This search looks for the pressure that gives Au3Ge (Fm-3m) a density of 16.25 g/cm³ ± 0.07 g/cm³. The runs are made with PBEsol in GPAW 26.7.0. Results can be obtained at 0, 5, 10 and 15 GPa only.

The first run is at 10 GPa and gives 16.68 g/cm³. So far the value is too high. It is known that pressure raises the density. This points to 0 GPa as the next setting. The result is 15.70 g/cm³. A straight line through the last two runs reaches the target near 5.6 GPa. The nearest available setting is 5 GPa, which gives 16.22 g/cm³. This matches the target of 16.25 g/cm³ within the tolerance. The search stops here.